This section searches 16 single layers for a crystal with an ionisation energy of 6.41 eV, to within 0.20 eV. Each candidate in turn is calculated in GPAW 26.7.0 with HSE06@PBE. The crystal structures had been relaxed beforehand with rev-vdW-DF2.

As a starting point, the band gap of each candidate is taken from earlier calculations and shown in the table.

| candidate | band gap (eV) |
|---|---|
| PbSeO3 | 4.867 |
| PdSeO3 | 2.578 |
| WSe2 | 2.205 |
| PtSn3Se8 | 1.447 |
| As3H5O10 | 5.274 |
| SnSb2Te4 | 0.832 |
| MgSnO2 | 2.794 |
| BaSn2PbF8 | 5.430 |
| GeSnPCl | 1.551 |
| GeSnSb4Te8 | 0.874 |
| MoBr2O2 | 2.327 |
| LiH2NO3 | 4.458 |
| PbC2O4 | 4.596 |
| PbBr2 | 3.661 |
| MoSiH4N2 | 3.066 |
| WCl2O2 | 3.325 |

Previous results for single layers indicate that a larger band gap mostly comes with a higher ionisation energy. Candidates are chosen with this in mind. For LiH2NO3, the first candidate, the calculation gives 7.49 eV. With the last value too high, MoSiH4N2 is taken next, as its band gap (3.066 eV) is smaller. The calculation yields 7.00 eV. Drawing a straight line through the last two points, one expects the target at a band gap of roughly 1.390 eV. The nearest remaining crystal is PtSn3Se8, with 1.447 eV, which yields 6.22 eV. The crystal sought is therefore this one, found within the tolerance of the target after three runs.